Using G0W0@PBEsol in VASP, the biaxial strain in the (0001) plane was adjusted from run to run to bring the minimum direct gap of SiC (P6_3mc) to 4.28 eV, within 0.01 eV. The calculations use structures previously relaxed with a different method, PBEsol. The available settings are limited to -4.5, -3, -1.5 and 0 %.

The search begins at 0 %, which yields 4.33 eV. The first run used a setting at one end of the available range, and its value was too high. Only settings on one side therefore remain, and the next is -3 %, which gives 4.19 eV. A straight line through the last two runs reaches the target at about -1.1 %. The nearest available setting is -1.5 %, which gives 4.27 eV. This meets the target within the tolerance, and the search finished after three runs.